In this exercise we look among 9 crystals that contain cobalt for one with a maximum lasting d-shell moment of 1.7 μB, within 0.1 μB. The maximum lasting d-shell moment is calculated for one candidate at a time with PBEsol+DMFT in w2dynamics. All calculations start from structures that were relaxed with PBEsol in a previous step. The calculations assume a paramagnet at 600 K. The following table shows the maximum instantaneous d-shell moment for each candidate, as obtained in earlier calculations.

| candidate | structure | max. instantaneous moment of a d shell (μB) |
|---|---|---|
| Mn2GaCo | F-43m | 2.984 |
| Co3Ni4Cu | P2/m | 1.696 |
| CoPb | P6/mmm | 1.419 |
| Fe3Co4Ni | P-6m2 | 2.221 |
| CdCo6Cu2Si3 | Cmmm | 1.348 |
| FeCo8 | I4/mmm | 2.348 |
| MnCoSn2 | Imm2 | 2.994 |
| MnCo | R-3m | 2.220 |
| MnAlCo2 | Heusler | 3.422 |

We can guide the search with a trend seen in earlier results for crystals that contain cobalt: where the maximum instantaneous d-shell moment is larger, the maximum lasting d-shell moment is mostly larger as well.

We begin the search with CoPb, obtaining a maximum lasting d-shell moment of 0.3 μB.

That falls short of the target, so we move to FeCo8, which has a larger maximum instantaneous d-shell moment of 2.348 μB. The calculation gives 1.7 μB.

At 1.7 μB, the result for FeCo8 meets the target of 1.7 μB, and the search is complete after two runs.